At which pressure does the mean nearest-neighbour distance of InCu (R-3m) reach 2.67 Å, within 0.01 Å? This is answered with r2SCAN calculations in VASP. Runs are available only at 0, 5, 10, 15 and 20 GPa.

Run 1 at 0 GPa yields 2.77 Å. The result so far is too high, and pressure usually brings the atoms closer together. This points to 5 GPa, which gives 2.73 Å. The step was in the right direction but too small. At 10 GPa, further along, the result is 2.69 Å.

Right direction, too short a step. The next run, at 20 GPa, gives 2.64 Å. A straight line through the last two runs reaches the target at about 14.0 GPa. The nearest available setting, 15 GPa, gives 2.67 Å. This is within tolerance. The search ends.